Ionisation energy of films with (010) faces: screening for a target value

Task: among 14 films with (010) faces, find one with an ionisation energy of 5.87 eV ± 0.10 eV. Candidates are calculated one by one with HSE06@PBE in GPAW 26.7.0. Geometries: relaxed earlier with PBEsol. Earlier calculations give the band gap of all candidates. They are collected in the following table.

| candidate | crystal structure | film | band gap (eV) |
|---|---|---|---|
| AlGaSe3(010) | Cm | 5.7 Å | 1.84 |
| NaLiSb2Se4(010) | Cm | 8.6 Å | 0.75 |
| Ga2Se3(010) | Cc | 17.5 Å | 2.14 |
| Al2In3SbP4(010) | Cm | 6.2 Å | 1.11 |
| MgZnCdO3(010) | Cm | 5.0 Å | 3.08 |
| Ge3Te2S(010) | Cm | 8.1 Å | 1.14 |
| Li3AuS2(010) | Ibam | 5.6 Å | 3.11 |
| Ga4SbAsP2(010) | Cm | 6.0 Å | 0.72 |
| SnSiO4(010) | Cmmm | 16.1 Å | 3.23 |
| Mg3ZnO4(010) | C2/m | 4.5 Å | 2.33 |
| HfSnO4(010) | – | 7 Å, O at the surface | 3.92 |
| AlGaPN(010) | Cm | 8.7 Å | 1.66 |
| Al2GaP3(010) | – | 12 Å, P at the surface | 1.96 |
| MgZn3O4(010) | Cm | 4.9 Å | 3.63 |

Earlier results for films with (010) faces show that those with a larger band gap mostly have a higher ionisation energy. This trend, which holds for films with (010) faces, was used to guide the choice. Starting with NaLiSb2Se4(010), an ionisation energy of 5.09 eV is obtained. This is too low, so a crystal with a larger band gap is taken next: Ge3Te2S(010), with 1.14 eV. It gives 4.98 eV. The result for Ge3Te2S(010) moved away from the target, against the rule of thumb. The band gap is therefore not all that counts. The search is continued. To raise the value, AlGaSe3(010) is calculated (band gap 1.84 eV, larger): 5.97 eV. This matches the target within the tolerance, and the search ends with this crystal.